We sought which of 12 crystals of space group P4/nmm that contain arsenic has an elastic constant C12 of 53 GPa, within 5 GPa, calculating the elastic constant C12 one candidate at a time with PET-OMat-S in UPET. The formation energy of each candidate is known from earlier calculations and is listed in the following table.

<table>
<tr><th>candidate</th><th>formation energy (eV/atom)</th></tr>
<tr><td>MnAuAs</td><td>0.04</td></tr>
<tr><td>LiBeAs</td><td>-0.49</td></tr>
<tr><td>LaZn2GaAs</td><td>-0.51</td></tr>
<tr><td>LaZn2AlAs</td><td>-0.47</td></tr>
<tr><td>LiMgAs</td><td>-0.68</td></tr>
<tr><td>NaTiAs</td><td>-0.60</td></tr>
<tr><td>CuAuAs</td><td>0.15</td></tr>
<tr><td>NaZnAs</td><td>-0.41</td></tr>
<tr><td>LaZn2SnAs</td><td>-0.48</td></tr>
<tr><td>NiPtAs</td><td>-0.17</td></tr>
<tr><td>CoRuAs</td><td>-0.07</td></tr>
<tr><td>ThAsTe</td><td>-1.17</td></tr>
</table>

The choice among the candidates is guided by earlier results for crystals of space group P4/nmm that contain arsenic, in which a higher formation energy mostly came with a higher elastic constant C12. For the first candidate, NaTiAs, the calculation gives 33 GPa. With the result below the target, we turned to LaZn2AlAs, whose formation energy of -0.47 eV/atom is higher, and found 49 GPa. The search therefore ends with this crystal, which is the one that was sought.